### Determination of the pressure at which BaSi (Cmcm) attains a specified lattice parameter c

A value of the pressure is sought for which BaSi (Cmcm) has a lattice parameter c of 4.117 Å, within 0.002 Å. The lattice parameter c is calculated with PBE using GPAW. Only the settings 0, 0.5, 1 and 1.5 GPa can be used for runs.

The first run, at 0 GPa, gives 4.152 Å. Because pressure usually shortens the lattice parameters, a value that is too high indicates on which side the search should continue. Accordingly, 0.5 GPa is tried next, and 4.134 Å is obtained. On a straight line through the last two results the target lies near 0.97 GPa. This is approximated by 1 GPa, which gives 4.117 Å. The result agrees with the target, 4.117 Å, to within the tolerance. The search is therefore stopped.